**Control of the biaxial strain in the (0001) plane to set the volume per atom of CdGeN2 (P3m1)**

At which biaxial strain in the (0001) plane does CdGeN2 (P3m1) attain a volume per atom of 14.22 Å³ (tolerance 0.03 Å³)? This is addressed with PET-OMat-S calculations performed in UPET. Calculations are available only at the following settings: 0, +1, +2 and +3 %.

Starting at +2 %, the calculation returns 14.44 Å³. The current value is too high. Since stretching a crystal usually gives it more volume, the next run uses 0 % and gives 14.02 Å³. A straight line through the last two runs reaches the target at about +1.0 %. The nearest available setting, +1 %, gives 14.22 Å³. This lies within the tolerance, and the search ends.